The goal is to find the pressure at which the density of states near the Fermi level of NiCuRu (Imm2) comes to 1.528 states/eV per atom, give or take 0.005 states/eV per atom. The tool for this is rev-vdW-DF2, run in CP2K. The calculations could be run only at 0, 2.5, 5, 7.5 and 10 GPa.

We start at 10 GPa. The result is 1.458 states/eV per atom. Starting at one end of the range gave a value below the target. The search can now only go in one direction. It continues with 5 GPa. The result there is 1.501 states/eV per atom. A linear estimate from the last two runs puts the target near 1.9 GPa. We run at 2.5 GPa, the nearest setting. The result is 1.526 states/eV per atom. The value falls within the tolerance. With three runs, the search is complete.

The table below lists every run described above, in the order in which it was made.

| pressure (GPa) | DOS within 0.2 eV of the Fermi level (states/eV per atom) |
|---|---|
| 10 | 1.458 |
| 5 | 1.501 |
| 2.5 | 1.526 |